Searching crystals that contain carbon for a target Young's modulus

Which of 15 crystals that contain carbon has a Young's modulus of 336.98 GPa, within 20.00 GPa? The Young's modulus is calculated with r2SCAN+D3(BJ) in the unnamed code, one candidate at a time. Earlier calculations give the formation energy of each candidate:

| candidate | structure | formation energy (eV/atom) |
|---|---|---|
| HgH4C3I2N | P-1 | -0.2340 |
| CuH12C4N20Cl2 | P4nc | -0.0589 |
| TeCO | R3m | -0.1454 |
| TaNbC2 | P4/mmm | -0.7339 |
| Au2C2SN2O | Pm | 0.1001 |
| TiNbPC | P4/mmm | -0.6855 |
| PTeH2C8F3 | P-1 | -0.2655 |
| Te2H16C11 | P-1 | -0.0373 |
| TiNbCN | P4/mmm | -1.3009 |
| PH13C16O2 | P-1 | -0.1672 |
| CuH12C4Br2N20 | P4nc | -0.0361 |
| PH2C8OF3 | P-1 | -0.4261 |
| PH2C8SF3 | P-1 | -0.3488 |
| Se2C | rutile | 0.6796 |
| SeCO | R3m | -0.3748 |

In earlier results for crystals that contain carbon, formation energies and Young's moduli mostly move in opposite directions, a higher formation energy going with a lower Young's modulus. This guides the choice.

First: SeCO, giving 10.43 GPa. The result is too low. TiNbCN, with the lower formation energy of -1.3009 eV/atom, follows and gives 522.56 GPa. By a straight line through the last two results, the target lies at a formation energy of about -0.9653 eV/atom, so TaNbC2 (-0.7339 eV/atom) is next: 592.72 GPa. TaNbC2 contradicts the rule of thumb, moving away from the target. The formation energy is not all that counts, and the search goes on. To come down, the search turns to a higher formation energy: PH2C8OF3 (formation energy -0.4261 eV/atom) yields 15.51 GPa. A straight line through the last two results puts the target at a formation energy of about -0.5975 eV/atom. Nearest among those left is TiNbPC (-0.6855 eV/atom), which gives 339.43 GPa. This crystal is therefore the answer, found after five runs.